Calculations with PBEsol in ABINIT are made, candidate by candidate, to find which of 13 crystals of space group Imm2 reaches a band gap of 0.39 eV within 0.08 eV.

The table below lists the formation energy of each candidate, taken from earlier calculations.

\begin{tabular}{lr}
\hline
candidate & formation energy (eV/atom) \\
\hline
Si5Sn & 0.070 \\
YScAlN3 & -1.594 \\
VWN2 & -0.965 \\
Si9Ge & 0.003 \\
Al5SbAs2P2 & -0.397 \\
AlGaInAs3 & -0.300 \\
BaSrHf2O6 & -3.450 \\
TiNbMo2 & -0.132 \\
In3P2N & -0.064 \\
Si9C & 0.103 \\
Al3Ga2As5 & -0.386 \\
NaLi2N3O6 & -0.936 \\
Ga6In2BiAs6P & -0.205 \\
\hline
\end{tabular}

For crystals of space group Imm2, earlier results indicate that the band gap is mostly smaller where the formation energy is higher. Candidates are chosen accordingly.

For Al3Ga2As5, the first candidate, a band gap of 1.23 eV is obtained. As the last value lies above the target, Si9C, with a higher formation energy of 0.103 eV/atom, follows. It yields 0.00 eV. From a straight line through the two most recent points, a formation energy of about -0.052 eV/atom is expected to meet the target. Among those left, In3P2N (-0.064 eV/atom) is nearest, and its result is 0.00 eV. With the result too low, AlGaInAs3 is calculated next, as its formation energy of -0.300 eV/atom is lower. The value obtained is 0.44 eV. This is the crystal that was looked for. The search is concluded after four runs.